For VW2Si6 (C2/m), we searched for the share of Si replaced by Ge that brings the volume per atom to 15.1 Å³, allowing a deviation of 0.1 Å³, using PBE as implemented in CP2K. Runs are available at 0, 33.3, 50, 83.3 and 100 % and at no other settings.

At 33.3 %, the starting point, the result is 14.1 Å³. The result is below the target, but from one run the direction to take is unclear. A run at 0 % gives 13.4 Å³. The linear estimate based on the last two runs is about 81 %. Running at 83.3 %, the nearest setting on offer, gives 15.1 Å³. The result falls within the tolerance, so this setting is the one we keep.